The question for this part of the work was which of 8 films with (110) faces reaches an ionisation energy of 5.149 eV, within 0.050 eV. We answered it with SCAN calculations in GPAW 26.7.0, one candidate after another. The geometries entering these calculations come from an earlier relaxation with PBEsol. As a starting point, the band gap of each candidate, obtained in earlier calculations, is given in the table below.

| candidate | crystal structure | film | band gap (eV) |
|---|---|---|---|
| Ga2InN3(110) | Cmc2_1 | 9.9 Å | 1.387 |
| GaCuSe2(110) | I-42d | 11.9 Å | 1.171 |
| SnSe(110) | rock salt | 8.4 Å | 0.842 |
| GaAgSe2(110) | I-42d | 8.4 Å | 1.742 |
| AlP(110) | zinc blende | 7.7 Å | 1.727 |
| GaP(110) | zinc blende | 9.6 Å | 1.200 |
| GaSb(110) | zinc blende | 13.0 Å | 0.477 |
| Ga2SbP(110) | – | 8 Å, Sb at the surface | 0.230 |

Among films with (110) faces, a larger band gap has generally gone together with a higher ionisation energy in earlier results, so the search was steered accordingly.

Our starting point was GaSb(110), for which the calculation gave 4.607 eV. With the value below the target, we moved to GaCuSe2(110), whose band gap of 1.171 eV is larger, and found 5.298 eV. The last two results, joined by a straight line, suggest a band gap of about 1.021 eV. The nearest remaining candidate is SnSe(110) (0.842 eV), for which we found 4.683 eV. Taken together, the results so far and the rule that guided the search place the wanted crystal at a band gap between 0.842 eV and 1.171 eV, yet none of the untried candidates falls in that range, so the search ends here without a match. The closest result was that of GaCuSe2(110), at 5.298 eV.